### Which of the crystals of space group Cmmm has the wanted Young's modulus

We look for a crystal among 11 crystals of space group Cmmm with a Young's modulus of 104.2 GPa, to within 4.0 GPa. Each candidate is calculated separately, using SevenNet-l3i5 in SevenNet.

The table below lists the volume per atom of every candidate, as known from earlier calculations.

| candidate | volume per atom (Å³) |
|---|---|
| Al2Mo | 15.248 |
| TaNb3O8 | 12.251 |
| NbBiN2Cl2 | 19.194 |
| AlCu2Pt | 13.603 |
| BiSbO4 | 14.597 |
| TaRuO4 | 11.419 |
| LaLuMgGe2 | 23.673 |
| LuYMgGe2 | 21.949 |
| TaMo | 17.003 |
| Al6CoNi3Ru2 | 12.556 |
| NbMo3 | 16.402 |

The search is guided by a trend seen in earlier results for crystals of space group Cmmm. Those with a larger volume per atom mostly have a lower Young's modulus. First up is LaLuMgGe2, with a result of 80.8 GPa. The target lies above this result, so the search continues with NbBiN2Cl2, which has a smaller volume per atom of 19.194 Å³. It yields 104.5 GPa. Since this matches 104.2 GPa within the tolerance, the search ends with this crystal.